This search seeks the biaxial strain in the (100) plane for which NiSi (Pmmn) has an in-plane stress of -4.437 GPa, with a tolerance of 0.400 GPa. Each run is a PET-MAD-S 1.6 calculation performed in UPET. Calculations are available only at the following settings: -2.4, -1.2, +1.2 and +2.4 %.

The first run, at +1.2 %, gives 2.152 GPa. So far the value is too high. It is known that more stretching needs more tensile stress. The search therefore moves to -1.2 %, and the result is -1.912 GPa.

According to a linear estimate based on the last two runs, the target should be met at about -2.7 %. At -2.4 %, the nearest setting that can be used, the result is -4.385 GPa. This is within the tolerance around the target, and no further runs are needed. The search required three runs in total.